### Finding the biaxial strain in the (010) plane at which AlCo (C2/m) reaches a target volume per atom

Calculations with PBE in VASP are used to determine the biaxial strain in the (010) plane at which the volume per atom of AlCo (C2/m) equals 12.229 Å³, within a tolerance of 0.030 Å³. Each run must use one of the following settings: -2, -1, 0, +1 and +2 %.

Starting at 0 %, the value comes out as 12.088 Å³. Because the current value is too low and stretching a crystal usually gives it more volume, the setting is moved accordingly. The run at +1 % gives 12.241 Å³. This agrees with the target of 12.229 Å³ within the tolerance, which concludes the search after two runs.